At which share of Te replaced by Se does the mean nearest-neighbour distance of HgTe (zinc blende) reach 2.8319 Å, within 0.0080 Å? Calculations with PBEsol in Quantum ESPRESSO answer this. The accessible settings are limited to 0, 25, 50, 75 and 100 %.

The first run, at 100 %, gives 2.6576 Å.
Since the first run, at an extreme setting, came out too low, only the settings on one side remain. Setting 75 % follows and gives 2.6872 Å.
The last step fell short in the right direction, so 50 %, further on, comes next: 2.7145 Å.
Not far enough yet. Continuing to 25 % gives 2.7394 Å.
Right direction, too short a step. The next run, further on at 0 %, gives 2.8266 Å.
This meets the target within the tolerance, and no further runs are needed.

The following table collects each run described, in chronological order.

| share replaced (%) | mean nearest-neighbour distance (Å) |
|---|---|
| 100 | 2.6576 |
| 75 | 2.6872 |
| 50 | 2.7145 |
| 25 | 2.7394 |
| 0 | 2.8266 |